The target is an ionisation energy of 5.840 eV for GaInSeS (P3m1), within 0.010 eV. The setting to vary is number of layers. Each run uses PBE+D3(BJ) in VASP 6.6.1. The settings at which a calculation may be performed are restricted to 1, 2, 3 and 4 layers.

The search begins at 4 layers. There the value is 5.615 eV.
An end setting was tried first, and the value was too low. The remaining settings all lie on one side of it. Next comes 3 layers, which gives 5.688 eV.
The last change helped but fell short. Continue in the same direction to 2 layers. There the value is 5.820 eV.
The direction was right. The step was too short. So 1 layer is next, and it gives 5.845 eV.
This result is within the tolerance. In total the search used four runs.